So here's the problem: for Si3Ge5 (P3m1), what biaxial strain in the (0001) plane gives a volume per atom of 22.08 Å³, to within 0.03 Å³? We'll work it out with PET-MAD-S 1.6 calculations in UPET. The set of possible runs is limited to 0, +0.5, +1 and +1.5 %.

At 0 %, the first calculation comes out at 21.74 Å³.

The value so far is too low. We know that stretching a crystal usually gives it more volume, so the next setting should lie on the side that corrects this. That points to +1 %, which gives 22.08 Å³.

That is within the tolerance, so the search ends here, after two runs.